Goal: among 8 crystals of space group I4/mcm, a crystal with a Debye temperature of 344.8 K (within 6.0 K). Each candidate was run singly with r2SCAN in the unnamed code.

Earlier calculations had given the volume per atom for every candidate. These values are listed below.

| candidate | volume per atom (Å³) |
|---|---|
| In2Pt | 20.49 |
| Th2AlH4 | 13.57 |
| Th2GaH4 | 13.30 |
| Ta2Pt | 17.56 |
| CoMo2 | 13.83 |
| Ta2Ni | 15.45 |
| Th2InH4 | 14.19 |
| SrTiO3 | 11.92 |

Among crystals of space group I4/mcm, a larger volume per atom had mostly gone with a lower Debye temperature in earlier results. The search was steered by this.

The search began with Th2GaH4. Result: 369.7 K.

Since the value was too high, the next candidate needed a larger volume per atom. CoMo2, at 13.83 Å³, was run and gave 479.0 K.

CoMo2 went the wrong way, against the rule of thumb. The volume per atom evidently did not decide the result alone. Continued. Since the value was too high, the next candidate needed a larger volume per atom. Ta2Pt, at 17.56 Å³, was run and gave 325.1 K.

To bring the value up toward the target, a smaller volume per atom was tried: Ta2Ni, at 15.45 Å³, which gave 342.8 K.

The value fell within the tolerance, so the search ended with this crystal.